# Screening crystals of space group Pmmm that contain platinum for a target Fermi velocity

We look among 12 crystals of space group Pmmm that contain platinum for one with a Fermi velocity of 7.74 ×10⁵ m/s, within 0.10 ×10⁵ m/s. Each candidate is calculated separately with PBEsol in VASP.

The mean nearest-neighbour distance of every candidate is already known from previous calculations. The values are collected here:

```
candidate  mean nearest-neighbour distance (Å)
Co2CuPt                                  2.449
AlCo2Pt                                  2.506
NiCuAgPt                                 2.586
FePd2Pt                                  2.664
MnFeCoPt                                 2.538
Ni2PdPt                                  2.593
MnFePdPt                                 2.651
Ag3Pt                                    2.802
PdPtTe2                                  2.593
Co2NiPt                                  2.431
Mn2NiPt                                  2.564
MnFePt2                                  2.654
```

For crystals of space group Pmmm that contain platinum, earlier results suggest a simple rule: a larger mean nearest-neighbour distance usually means a higher Fermi velocity. We let this rule steer the search.

1. We start with MnFeCoPt and obtain 2.56 ×10⁵ m/s.
2. As the value falls short of the target, the next candidate is chosen with a larger mean nearest-neighbour distance. This is Ag3Pt (2.802 Å), which yields 7.78 ×10⁵ m/s.

So this is the crystal we were looking for.